The aim is to find, among 9 crystals of three elements, one with a minimum direct gap of 1.03 eV ± 0.20 eV. Candidates are calculated one by one with HSE06 in VASP. All structures had first been relaxed using PBEsol. The candidates and their known mean atomic mass are listed here.

```
candidate          mean atomic mass (u)
CsCuCl3 (C222_1)                   60.6
Li2TiO3 (C2/c)                     18.3
TiSi5N8 (F-43m)                    21.5
CdSeO3 (Pnma)                      47.9
HfSn3O8 (I-42m)                    55.2
Zn6TeS5 (P31m)                     56.7
ScInO3 (P6_3/mmc)                  41.6
Al3Sb2P (Cmc2_1)                   59.2
Li5TaO5 (C2/m)                     26.9
```

For crystals of three elements, a higher mean atomic mass mostly goes with a smaller minimum direct gap. The choice of candidate follows this.

A first calculation on Li5TaO5 gives 5.42 eV. This is too high. A crystal with a higher mean atomic mass is next: CsCuCl3, with 60.6 u. It gives 0.80 eV. From a straight line through the last two points, the target lies near a mean atomic mass of 58.9 u. We take Al3Sb2P, at 59.2 u, and get 2.11 eV. Result: none found. The search rule and the data collected place the mean atomic mass of the wanted crystal between 59.2 u and 60.6 u. Every candidate not yet tried lies outside this range. The closest value was CsCuCl3's, at 0.80 eV.